At which strain along a shortest lattice vector under uniaxial stress does the mean nearest-neighbour distance of Mo2SeS3 (single layer) come to 2.4019 Å, within 0.0006 Å? Calculations with Stillinger-Weber in LAMMPS answer this. Only the settings -1.6, -0.8, 0, +0.8 and +1.6 % are available for this search.

At 0 %, the first calculation gives 2.4042 Å. The current value is too high. It is known that stretching a crystal usually moves its atoms apart. This points the search to -1.6 %, and the run there gives 2.3984 Å. A straight line through the last two runs reaches the target at about -0.63 %. The nearest available setting is -0.8 %, and it gives 2.4015 Å. This meets the target of 2.4019 Å within the tolerance, so no further run follows.